At what biaxial strain in the (0001) plane does the strain normal to the plane of Mn3Ni3AsP2 (P-6) come to −2.3 %, within 0.2 %? Calculations with SevenNet-0 in SevenNet 0.13.0 answer this. Values exist only at -2.4, -1.2, +1.2 and +2.4 %, with no intermediate settings.

Initially, at −1.2 %, the value is 1.2 %. It is known that a crystal that is stretched in a plane usually gets thinner across it. As the value obtained so far is too high, +2.4 % is chosen next and yields −2.3 %. This meets the target within the tolerance and concludes the search.